Calculations with rev-vdW-DF2 in VASP are used to find the biaxial strain in the (0001) plane at which the volume per atom of BN (P6_3/mmc) comes to 8.67 Å³, within 0.04 Å³. Calculations can be carried out only at the following settings: -1.5, 0, +1.5 and +3 %.

A first run was made at 0 %, giving 8.93 Å³.
The value obtained so far is too high. Since stretching a crystal usually gives it more volume, the next run is made with -1.5 %, which gives 8.64 Å³.
A value of 8.64 Å³, obtained at -1.5 %, meets the target of 8.67 Å³, so no further runs were needed after two runs.
From interpolation between the runs, exactly 8.67 Å³ is estimated to occur at about -1.34 %.